PBEsol calculations in CP2K are used to find the pressure that gives TaCo2Ir (P4/mmm) a lattice parameter c of 3.6217 Å. A result within 0.0030 Å counts as a match. Only 0, 5, 10 and 15 GPa can be used as settings.

The first run, at 0 GPa, gives 3.6637 Å. The last result was too high. The choice of the next setting follows from the fact that pressure usually shortens the lattice parameters. That setting is 5 GPa. It yields 3.6411 Å. By a straight line through the last two results, the target lies at about 9.3 GPa. 10 GPa is the nearest setting that can be used. It gives 3.6202 Å. The search ends here, after three runs. The result is within the tolerance.

The table below lists every run in chronological order.

```json
[
  {"pressure (GPa)": 0, "c (Å)": 3.6637},
  {"pressure (GPa)": 5, "c (Å)": 3.6411},
  {"pressure (GPa)": 10, "c (Å)": 3.6202}
]
```